I wanted to know at which pressure the minimum direct gap of Rb2BrF (P4/mbm) reaches 5.122 eV, within 0.060 eV. I answered this with calculations using HSE06@PBE in GPAW 26.7.0. The structures used here were relaxed beforehand with PBE. My runs can be set up at 0, 2, 4 and 8 GPa and nowhere else.

A first calculation at 4 GPa gives 5.417 eV. This is above the target. To learn which way to go, I made a second run at 8 GPa and obtained 5.848 eV.

The linear estimate from the last two runs is about 1.3 GPa. I used 2 GPa, the nearest setting available, and it gives 5.114 eV. This is within the tolerance, so I ended the search here.

For reference, I give every run in the table below, in the order of calculation.

```json
[
  {"pressure (GPa)": 4, "minimum direct gap (eV)": 5.417},
  {"pressure (GPa)": 8, "minimum direct gap (eV)": 5.848},
  {"pressure (GPa)": 2, "minimum direct gap (eV)": 5.114}
]
```